### Progress report: share of Se replaced by S and the mean nearest-neighbour distance of PbSe (rock salt)

I am looking for the share of Se replaced by S at which the mean nearest-neighbour distance of PbSe (rock salt) comes to 2.982 Å (within 0.005 Å), using LDA in GPAW. I have set up calculations at 0, 25, 50, 75 and 100 % only. Settings between these values are not possible.

My first calculation was at 100 %. The result is 2.919 Å. First run: extreme setting, value too low. Remaining settings lie on one side. Run at 75 % gives 2.942 Å. The linear estimate from the last two runs is about 32 %. At 25 %, the nearest setting I can use, the result is 2.993 Å. With the target bracketed by 25 % and 75 %, I chose 50 % between them. The result is 2.967 Å. Neither 25 % nor 50 % gives a result within the tolerance, although they are neighbouring settings and the target of 2.982 Å lies between their results. The nearest I can get is 25 %, with 2.993 Å. By a straight line between the two results, the target would be reached at about 36 %.